Selection from crystals of four elements by band gap

Among 13 crystals of four elements, a crystal with a band gap of 5.549 eV, within 0.100 eV, is sought. Each candidate is calculated in turn with LDA using VASP 6.6.1. Structural relaxation preceded these calculations and was carried out with HSE06+D3.

Known values of mean atomic mass for all candidates are given below.

| candidate | structure | mean atomic mass (u) |
|---|---|---|
| H5C5SN3 | P-1 | 9.9 |
| SiH9C3Cl | P2_1/m | 7.8 |
| RuC3Br2O3 | C2/m | 38.3 |
| H2C4SN | P2_1/c | 12.0 |
| TeH5C5N3 | P-1 | 16.8 |
| H2C4NO | P2_1/c | 10.0 |
| In2Bi2Te3S3 | Pm | 112.7 |
| TeH4CN2 | Pnma | 21.5 |
| HC4BrN | P-1 | 20.4 |
| Bi2Sb2Te3S3 | Pm | 114.0 |
| H4SeCN2 | P-42_1m | 15.4 |
| H5C5N3O | P-1 | 8.8 |
| H4CSN2 | Pmc2_1 | 9.5 |

The choice of candidates follows a trend seen in earlier results for crystals of four elements, where a higher mean atomic mass mostly goes with a smaller band gap.

The first candidate is H4CSN2, with a calculated band gap of 3.225 eV.

Since the value falls short of the target, a crystal with a lower mean atomic mass is chosen next. This is SiH9C3Cl, at 7.8 u, which gives 5.494 eV.

At 5.494 eV, the result for SiH9C3Cl meets the target. In total, two runs were made.